Question: which of 10 films with (010) faces reaches an electron affinity of 1.682 eV, within 0.100 eV? I compute candidates one by one using TPSS in VASP. Structures had been relaxed with PBEsol prior to these runs.

The table below lists the band gap of every candidate, taken from earlier calculations.

```json
[
  {"candidate": "Y2HfGeO7(010)", "crystal structure": "Cm", "film": "13.9 Å", "band gap (eV)": 3.954},
  {"candidate": "MgZn3SeS3(010)", "crystal structure": "Cm", "film": "7.8 Å", "band gap (eV)": 2.915},
  {"candidate": "AlBN2(010)", "crystal structure": "Pmc2_1", "film": "20.1 Å", "band gap (eV)": 2.149},
  {"candidate": "BaSnS2(010)", "crystal structure": "–", "film": "12 Å, Ba at the surface", "band gap (eV)": 1.907},
  {"candidate": "BaSn2PbS4(010)", "crystal structure": "–", "film": "12 Å, Pb at the surface", "band gap (eV)": 1.876},
  {"candidate": "BiSbTe2Se(010)", "crystal structure": "Cm", "film": "8.5 Å", "band gap (eV)": 0.491},
  {"candidate": "HfTiO4(010)", "crystal structure": "P2_12_12", "film": "10.1 Å", "band gap (eV)": 2.985},
  {"candidate": "HfO2(010)", "crystal structure": "P2_1/c", "film": "10.3 Å", "band gap (eV)": 1.965},
  {"candidate": "AlGa2In2P5(010)", "crystal structure": "Imm2", "film": "6.0 Å", "band gap (eV)": 0.254},
  {"candidate": "Ga3InSbAs3(010)", "crystal structure": "Cm", "film": "10.4 Å", "band gap (eV)": 0.690}
]
```

Guide for the choice: in earlier results for films with (010) faces, crystals with a larger band gap have mostly had a smaller electron affinity. My first run is for BiSbTe2Se(010). The electron affinity is 4.172 eV. That is too high, so I turn to a crystal with a larger band gap: HfTiO4(010), at 2.985 eV. It gives 3.769 eV. The result is above the target. Next is Y2HfGeO7(010), whose band gap is larger at 3.954 eV. It gives 1.687 eV. This crystal fits the requirement. Search complete.